Cs2InCuBr6 (I4/mmm): adjusting the biaxial strain in the (110) plane to reach a set density

For Cs2InCuBr6 (I4/mmm), we look for the biaxial strain in the (110) plane at which the density comes to 4.436 g/cm³, allowing a deviation of 0.006 g/cm³. Each run uses PBE in GPAW. Calculations are available only at the following settings: -0.75, 0, +0.75 and +1.5 %.

A first calculation at +1.5 % returns 4.305 g/cm³. So far the result is too low. We know that stretching a crystal usually lowers its density. Following that, the next run uses 0 % and yields 4.390 g/cm³. Next, a straight line through the two latest points suggests about −0.81 %. The nearest available choice, −0.75 %, yields 4.433 g/cm³. Since this result is within the tolerance of the target, no further run is needed.